Target: a mean nearest-neighbour distance of 2.3976 Å for NiAs (NiAs type), with a tolerance of 0.0020 Å. The setting to vary is the biaxial strain in the (0001) plane, and the calculations use PBEsol in VASP. We can only run the calculations at -3, -2, -1 and 0 %.

Run one is at 0 %. It gives 2.4194 Å. The value so far is too high. Since stretching a crystal usually moves its atoms apart, we move to -1 %, which gives 2.4079 Å.

From the last two runs, a linear estimate points to -1.9 %. Rounding to the nearest available setting, we run at -2 % and obtain 2.3971 Å. This meets the target of 2.3976 Å within the tolerance. The search is complete.